What uniaxial strain along x brings the shortest interatomic distance of CuAu (P4/mmm) to 2.736 Å, within 0.002 Å? This was settled by calculations with PBE, using the unnamed code. The answer has to be looked for among -3, -2.5, -2, -1.5, -1, -0.5, 0, +0.5, +1, +1.5, +2, +2.5 and +3 %, since runs are possible at these settings only.

The search was started at +3 %, where 2.750 Å was obtained. The run so far gave a value that is too high, and stretching a crystal usually moves its atoms apart. This points towards +2 %, which was run next and gave 2.743 Å. A straight line through the last two runs reaches the target at about +1.00 %. The nearest available setting, +1 %, was run next and gave 2.735 Å. The tolerance is met by this value, so the search was concluded.